**Reaching a target volume per atom in AlIn4SbP4 (I-4) by varying the share of P replaced by As**

We want the share of P replaced by As at which AlIn4SbP4 (I-4) has a volume per atom of 26.275 Å³. A deviation of up to 0.100 Å³ is acceptable. The calculations use PBEsol in Quantum ESPRESSO. Runs are available only at 0, 25, 50, 75 and 100 %.

We begin at 0 %. The result is 25.698 Å³. The search starts at the edge of the range of settings. That first value is already too low. So every remaining candidate lies on one side. Next comes 25 %. The result is 26.273 Å³. That result is close enough to the target of 26.275 Å³. The search stops here.